At which thickness of a film with (10-10) faces does the mean nearest-neighbour distance of AlP (wurtzite) reach 2.339 Å, within 0.002 Å? Calculations with r2SCAN in GPAW 26.7.0 answer this. The possible settings are 6.7, 10, 13.4 and 16.7 Å, and no others.

Starting at 6.7 Å, we obtain 2.298 Å. With the first run at an extreme setting and its value too low, the search can only continue to one side. 10 Å gives 2.319 Å. Continuing in the same direction to 16.7 Å gives 2.340 Å, since the last step was not enough. That matches 2.339 Å within tolerance, so the search stops here, after three runs.

The full sequence of runs is given below.

```
thickness (Å)  mean nearest-neighbour distance (Å)
6.7                                          2.298
10                                           2.319
16.7                                         2.340
```